Target: a phonon-limited electron mobility at 300 K in the strained plane of 340.45 cm²/(V s) ± 10.00 cm²/(V s) for GaBP2 (R3m). Setting varied: biaxial strain in the (0001) plane. Method: PBE+D3(BJ) in Quantum ESPRESSO 7.5. For the mobility, the bands were fitted to HSE06 in VASP, and the electron–phonon couplings come from a GGA in Quantum ESPRESSO. Runs are available only at 0, +1, +2 and +3 %.

A first calculation at 0 % yields 440.01 cm²/(V s).

With the first run at an end of the range and its result too high, the remaining candidates lie on one side. +1 % is run next and gives 407.13 cm²/(V s).

From the last two runs, a straight line places the target at roughly +3.0 %, so the nearest available setting, +3 %, is run next and gives 245.57 cm²/(V s).

The last two results, joined by a straight line, point to about +1.8 %. We run the nearest available setting, +2 %, and obtain 335.40 cm²/(V s).

The search is complete after four runs, since this value is within the tolerance.